At which pressure does the density of CaO (rock salt) reach 3.45 g/cm³, within 0.03 g/cm³? Calculations with PBE in the unnamed plane-wave code answer this. The choice of setting is limited to -2, -1, 0, 0.9, 2.1, 4.5, 9, 15, 22.5 and 30 GPa.

First run: 0 GPa. Result: 3.30 g/cm³.

The value so far is too low. We know that pressure raises the density. So the next setting is 2.1 GPa. It gives 3.37 g/cm³.

The last two runs give a straight line. It reaches the target at about 4.50 GPa. We run at 4.5 GPa, the nearest setting, and get 3.44 g/cm³.

This is within the tolerance of the target value. We stop here after three runs.